### PbSO3 (P2_1/m): finding the biaxial strain in the (010) plane that gives the wanted effective hole mass

For PbSO3 (P2_1/m), which biaxial strain in the (010) plane gives an effective hole mass of 3.4 mₑ? A result within 0.1 mₑ counts. We find out with PBEsol in VASP 6.6.1. The calculations can be done at 0, +0.75, +1.5 and +2.25 %. No other settings are available.

The first run, at 0 %, gives 2.7 mₑ. The first run sat at one end of the settings, and the value was too low. There is nowhere to go but the other way. So the next run uses +0.75 %, which gives 2.8 mₑ.

The value moved toward the target, but not all the way. The next setting is +1.5 %, further on. There we get 3.1 mₑ. Using a straight line through the last two runs, we expect the target near +2.25 %. The closest setting is +2.25 %, and it gives 3.5 mₑ. That falls within the tolerance. We are done after four runs.